# Searching crystals that contain scandium for a target effective electron mass

This page records a search among 13 crystals that contain scandium for an effective electron mass of 0.394 mₑ (tolerance 0.020 mₑ). Calculations were done one by one with PBE in CP2K 2026.2. Before these calculations, the structures had been relaxed with PBEsol. From earlier calculations I have the minimum direct gap for every candidate:

```
candidate,minimum direct gap (eV)
Sc2Ga2InN5 (R-3m),2.2
ScIn2N3 (P-3m1),1.2
ScZnInO4 (R3m),1.8
La2YScO6 (P2_1/c),4.6
Y2Sc2GaN5 (R3m),1.1
Y3Sc2GaN6 (P3m1),0.9
Y2ScGaN4 (R3m),1.4
Sc2AlGaCd2O8 (Pm),2.1
Sc2Al3InN6 (P31m),3.0
ScAlCu2O4 (P312),2.2
Sc2Ga3InN6 (P31m),2.1
Mg2Sc2AlGaO8 (Pm),3.8
Sc4ZnCdO8 (F-43m),3.1
```

The choice follows a trend seen earlier among crystals that contain scandium, where a larger minimum direct gap mostly goes with a larger effective electron mass. For Mg2Sc2AlGaO8, the first one I calculated, the effective electron mass is 0.452 mₑ. To bring the value down I chose Sc4ZnCdO8, with a smaller minimum direct gap (3.1 eV). It gives 0.396 mₑ. That matches the target of 0.394 mₑ within the tolerance, so this crystal is the one, found after two runs.